To see where the elastic constant C11 of BeTe (zinc blende) comes to 119.7 GPa within 1.0 GPa, I varied the pressure and calculated each case with PET-OMAD-S in UPET 0.3.1. The settings available to me are 0, 2, 4 and 6 GPa, and nothing in between.

My first run, at 0 GPa, gave 94.4 GPa. The value from my first run was too low, and that run had used the last setting available in that direction. That left one side only, so I tried 2 GPa and got 103.2 GPa. A straight line through the last two runs reaches the target at about 5.8 GPa. The nearest setting I could use was 6 GPa, and it gave 119.6 GPa. Close enough to the target, so I stopped here.